Searching films that contain antimony for a wanted electron affinity

Here we search 11 films that contain antimony for an electron affinity of 3.5 eV. The tolerance is 0.1 eV. We calculate one candidate after the other with HSE06 in VASP. Here is the band gap of each candidate, as found in earlier calculations.

```
candidate           crystal structure    film  band gap (eV)
RbGaSbH(11-20)                   P3m1  10.9 Å            2.0
Ga4CdSb4S(11-20)                  R3m   8.6 Å            1.5
ZnAlSbTe(11-20)                   R3m   4.3 Å            2.5
AgSbS(100)                       Pnma  18.5 Å            1.0
Mg2SbN3(110)                   Cmc2_1  15.4 Å            2.4
RhSbS(001)                      P2_13   9.0 Å            0.6
GaAlSb2(110)                    I-42d   4.3 Å            1.8
Al3Ga3Sb2As3P(010)                 Cm  18.4 Å            1.3
Al2Ga3SbP4(11-20)                 R3m   7.9 Å            1.5
Li9BiSb2(001)                    Immm  13.9 Å            1.4
Al4Sb2AsP(010)                     Cm   4.1 Å            2.4
```

We can lean on earlier results for films that contain antimony. In those, crystals with a larger band gap mostly had a smaller electron affinity. The choice follows this trend.

First candidate: RhSbS(001). Its electron affinity is 4.6 eV.

This is too high, so we go to a crystal with a larger band gap. That is Ga4CdSb4S(11-20), with 1.5 eV. Its result is 3.7 eV.

Using a straight line through the last two results, we aim for a band gap near 1.7 eV. The best match left is GaAlSb2(110), at 1.8 eV. It gives 3.6 eV.

This is the crystal we were looking for.